Finding the strain along [110] under uniaxial stress for a set mean nearest-neighbour distance in Cr3Ge (Pm-3n)

The search varies the strain along [110] under uniaxial stress until the mean nearest-neighbour distance of Cr3Ge (Pm-3n) matches 2.327 Å within 0.002 Å, using r2SCAN in the unnamed code. Only the settings -3, -2, -1 and 0 % are available for this search.

The initial setting is 0 %, and the result is 2.340 Å. The value so far is too high. Since stretching a crystal usually moves its atoms apart, the search moves to −1 %, which gives 2.332 Å. The last two runs, joined by a straight line, point to about −1.6 %. The search takes −2 %, the nearest available, and obtains 2.324 Å. The search ends without a match. The results for −2 % and −1 %, two adjacent settings, enclose 2.327 Å but both miss the tolerance. Of the two, −2 % comes closest with 2.324 Å. Interpolating linearly between them gives an estimate of about −1.6 %.